# Finding the pressure that gives ZrO2 (P2_1/c) a target lattice parameter c

I look for the pressure that gives ZrO2 (P2_1/c) a lattice parameter c of 5.0301 Å, within 0.0100 Å. Method: PBEsol, run in VASP. My choice is limited to 0, 3, 6 and 12 GPa.

I begin with 0 GPa and get 5.2968 Å. I need to correct a value that is too high. Given that pressure usually shortens the lattice parameters, the setting to try is 3 GPa. It yields 5.2312 Å. The last two points, joined by a straight line, put the target near 12.2 GPa. Closest available: 12 GPa. It gives 5.0275 Å. This is close enough to 5.0301 Å. The search ends after three runs.